**Finding the pressure that gives Y2TaNbO8 (P2) a chosen lattice parameter b**

The aim here is to find the pressure at which the lattice parameter b of Y2TaNbO8 (P2) reaches 5.36 Å, to within 0.01 Å. This was done with calculations using MACE-MPA-0+D3(BJ) in MACE. Because the available runs cover just 0, 4, 8 and 12 GPa, the question can only be answered to the resolution of these settings.

Starting at 0 GPa gives a value of 5.47 Å.

It is known that pressure usually shortens the lattice parameters. As the result up to this point was too high, this pointed towards 4 GPa, which gave 5.40 Å.

A linear estimate based on the last two runs gives about 6.3 GPa. The nearest available setting is 8 GPa, and there the result is 5.34 Å.

The search found no setting within the tolerance. The results for 4 GPa and 8 GPa, which are neighbours, lie on either side of the target of 5.36 Å. Of these, 8 GPa is closer, with 5.34 Å. By linear interpolation, the target would be reached at about 6.7 GPa.

The table below lists all of the runs described above, in the order in which they were carried out.

```
pressure (GPa)  b (Å)
0                5.47
4                5.40
8                5.34
```